### A search among crystals that contain tantalum for a chosen Young's modulus

Which of 13 crystals that contain tantalum has a Young's modulus of 145.3 GPa, within 10.0 GPa? To find out, I calculated the Young's modulus of the candidates one at a time with PET-MAD-S 1.6 in UPET.

The table below lists the mean nearest-neighbour distance of each candidate, as known from earlier calculations.

| candidate | structure | mean nearest-neighbour distance (Å) |
|---|---|---|
| ZrTa2Nb3N6 | Cm | 2.1935 |
| Ta2Nb2MoC5 | R-3m | 2.2188 |
| TaNbN | P31m | 2.1530 |
| TaW3 | Ama2 | 2.6253 |
| TiTaSi2 | R-3m | 2.5377 |
| TaNb5Sb6 | Cm | 2.7986 |
| LiTa2SbN4 | I-4m2 | 2.2020 |
| Zr2TaNb2N5 | R3m | 2.2163 |
| HfTaC2 | C2/m | 2.2520 |
| TiTaAlRh | P4mm | 2.7364 |
| Ta2C | P-31m | 2.1728 |
| Ta5AlC6 | Pmmm | 2.1950 |
| TaNbSb2 | Imm2 | 2.7972 |

To choose the next candidate, I relied on earlier results for crystals that contain tantalum: those with a larger mean nearest-neighbour distance mostly show a lower Young's modulus.

1. The first candidate was TiTaAlRh, for which the Young's modulus came out as 158.3 GPa.
2. This value is too high. A larger mean nearest-neighbour distance was called for, so I chose TaNbSb2, at 2.7972 Å, which gave 141.1 GPa.

This crystal is therefore the one sought, found after two runs.